Exercise: at which share of Ca replaced by Li does the volume per atom of Ca (fcc) reach 31.171 Å³, within 1.000 Å³? Calculations with PBE in Quantum ESPRESSO 7.5 answer this. The search is restricted to 0, 25, 50, 75 and 100 %, since no other settings can be run.

A first run at 100 % yields 20.265 Å³.

Since the first run sat at the end of the range and came out too low, the search can move in one direction only. Step: 75 %, giving 27.053 Å³.

A straight line through the last two runs reaches the target at about 60 %. The nearest available setting is 50 %, which gives 31.342 Å³.

The result meets the target 31.171 Å³ within the tolerance, so no further run is needed.